The aim was to find the biaxial strain in the (001) plane at which the band gap of SiGe (Pmma) reached 0.89 eV, within 0.01 eV. This was determined by calculations with HSE06 in VASP. The geometries used here came from an earlier relaxation with r2SCAN. The available settings were limited to -1.5, -1, -0.5 and 0 %, and no runs were made at other values.

A first calculation at −1.5 % yielded 0.77 eV. The first run, at an extreme setting, had fallen short of the target. With only one direction open, −0.5 % came next. Its result was 0.90 eV. The result lay within the tolerance around the target of 0.89 eV, so no further run was made. By interpolation between the runs, a result of exactly 0.89 eV would correspond to about −0.577 %.